## Pressure as a control on the lattice parameter a of HgPbS2 (R3m)

We ask at which pressure the lattice parameter a of HgPbS2 (R3m) reaches 3.94 Å, within 0.01 Å, and answer this with calculations using PET-MAD-S 1.6+D3(BJ) in UPET. Runs are available at 0, 1.5, 3, 4.5 and 6 GPa and at no other settings.

The first run, at 0 GPa, gives 3.98 Å.

The current result is too high, and pressure usually shortens the lattice parameters. The next run therefore uses 1.5 GPa and yields 3.94 Å. This is within the tolerance of the target value, so the search ends.